Which of the crystals that contain silicon has the wanted bulk modulus

The task is to pick from 14 crystals that contain silicon one whose bulk modulus is 53.9 GPa, to within 5.0 GPa. I run PET-OMAD-S calculations in UPET for one candidate after another. I start from the volumes per atom found in earlier calculations, listed here for each candidate.

<table>
<tr><th>candidate</th><th>structure</th><th>volume per atom (Å³)</th></tr>
<tr><td>Ti2Ta2NbSi5</td><td>R3m</td><td>16.31</td></tr>
<tr><td>SiGe3Sn2N8</td><td>Cm</td><td>10.75</td></tr>
<tr><td>Ta3SiB2</td><td>P-3m1</td><td>13.52</td></tr>
<tr><td>SiGe2Pb</td><td>I-42d</td><td>25.78</td></tr>
<tr><td>ScTaGa2Si2</td><td>C2</td><td>15.93</td></tr>
<tr><td>Ag4HgRh2Si</td><td>R3m</td><td>15.63</td></tr>
<tr><td>Hf2SiGe</td><td>Pmmm</td><td>17.74</td></tr>
<tr><td>Si9C</td><td>I-4m2</td><td>17.77</td></tr>
<tr><td>HfSi2Ge3</td><td>Cm</td><td>19.89</td></tr>
<tr><td>Si3Ge2SnC2</td><td>Cmm2</td><td>16.25</td></tr>
<tr><td>HfV2SiC4</td><td>P3m1</td><td>11.85</td></tr>
<tr><td>CaSc2Si2</td><td>P4mm</td><td>28.90</td></tr>
<tr><td>V2Si3Ge</td><td>Amm2</td><td>12.93</td></tr>
<tr><td>CaAlSiH</td><td>P3m1</td><td>16.73</td></tr>
</table>

Earlier results for crystals that contain silicon show that those with a larger volume per atom mostly have a lower bulk modulus. I use this to choose the next candidate.

The first candidate is CaSc2Si2. Its bulk modulus is 38.4 GPa. The value is too low, so the next candidate is SiGe2Pb, with a smaller volume per atom of 25.78 Å³. It yields 55.1 GPa. This is the crystal I was looking for, found after two runs.